Which of the crystals with the antifluorite structure that contain sulfur has the density we want

Which of 11 crystals with the antifluorite structure that contain sulfur has a density of 9.5 g/cm³, within 0.5 g/cm³? To find out, we run PBE calculations in VASP, one candidate per run.

Already known for each candidate is its mean atomic mass, shown below.

\begin{tabular}{lr}
\hline
candidate & mean atomic mass (u) \\
\hline
Sb2S & 92 \\
Co2S & 50 \\
Sn2S & 90 \\
Pt2S & 141 \\
In2S & 87 \\
Zr2S & 72 \\
W2S & 133 \\
La2S & 103 \\
Na2S & 26 \\
Ba2S & 102 \\
K2S & 37 \\
\hline
\end{tabular}

We can lean on earlier results here. For crystals with the antifluorite structure that contain sulfur, a higher mean atomic mass mostly comes with a higher density.

Our first calculation is for Na2S, which comes to 1.8 g/cm³. Below the target. Next is Sb2S, whose mean atomic mass is higher at 92 u, giving 5.8 g/cm³. This undershoots. The search turns to W2S, whose mean atomic mass is higher at 133 u. The result is 14.1 g/cm³. A straight line through the last two results puts the target at a mean atomic mass of about 110 u. Of the candidates left, La2S is nearest, at 103 u, and gives 6.0 g/cm³. Between 103 u and 133 u: that's the mean atomic mass the wanted crystal should have, judging by the results and the rule we followed. Unfortunately, none of the untried candidates has a mean atomic mass in that interval, so there's nothing left to pick. Of the four runs we made, the one that got nearest was for La2S, at 6.0 g/cm³.